The aim here is to find the biaxial strain in the (001) plane that gives Cs2TiCl6 (Fm-3m) a mean nearest-neighbour distance of 2.6212 Å, within 0.0002 Å. All runs use PET-OMAD-S, in UPET. Values can be obtained at -0.8, 0, +0.8 and +1.6 %, but not in between.

The search starts at +1.6 %. This gives 2.6225 Å. The result so far is too high. Since stretching a crystal usually moves its atoms apart, the next setting is +0.8 %. It gives 2.6219 Å. A straight line through the last two points crosses the target at about -0.13 %. The run at 0 %, the nearest setting, gives 2.6213 Å. That is within the tolerance, so no further run is needed.